**Using the strain along [0001] under uniaxial stress to reach a target minimum direct gap for SrBi2O6 (P-31m)**

The task: find the strain along [0001] under uniaxial stress at which SrBi2O6 (P-31m) has a minimum direct gap of 1.512 eV, give or take 0.008 eV. Calculations with PBEsol, run in VASP 6.6.1, will answer it. Before you choose, check which settings are available. The calculations exist only for -3, -1.5, 0, +1.5 and +3 %.

At 0 %, the first run comes out at 1.546 eV. That is too high. With only one run, we do not yet know which way to go, so a second run is made at -3 %. It gives 1.453 eV.

Using a straight line through the two latest results, the estimate is about -1.1 %. The closest setting we can use is -1.5 %, and it yields 1.509 eV. We are now within the tolerance, which ends the search after three runs.

Here is a summary of all the runs, arranged in the order in which they were performed.

```
strain (%)  minimum direct gap (eV)
0                             1.546
-3                            1.453
-1.5                          1.509
```